Which of 11 crystals of space group R3m that contain phosphorus has a minimum direct gap of 0.524 eV, within 0.050 eV? The minimum direct gap is calculated for one candidate at a time with PBE in SIESTA.

Previously calculated volume per atom for each candidate:

\begin{tabular}{lr}
\hline
candidate & volume per atom (Å³) \\
\hline
GaInAsP & 25.42 \\
Al4SbP3 & 23.19 \\
Al3InP4 & 22.47 \\
B2PN & 8.93 \\
Ga4AsP3 & 22.02 \\
Al5Sb4P & 28.57 \\
Al2Ga2As3P & 23.38 \\
K4ZnAsP & 36.25 \\
Al3Ga4As4P3 & 22.74 \\
YAlAsP & 26.83 \\
Al2SbP & 25.63 \\
\hline
\end{tabular}

Among crystals of space group R3m that contain phosphorus, a larger volume per atom mostly goes with a smaller minimum direct gap, according to earlier results. The search uses this.

The first candidate is GaInAsP, with a calculated minimum direct gap of 0.156 eV. This is too low, so the next candidate has a smaller volume per atom: Ga4AsP3, with 22.02 Å³. It gives 1.021 eV. A linear estimate from the last two results gives a volume per atom of about 23.97 Å³. The closest remaining candidate is Al2Ga2As3P (23.38 Å³), which yields 0.959 eV. The search ended without a match. The wanted crystal should have a volume per atom between 23.38 Å³ and 25.42 Å³. None of the untried candidates lies in this interval. Closest: GaInAsP, with 0.156 eV.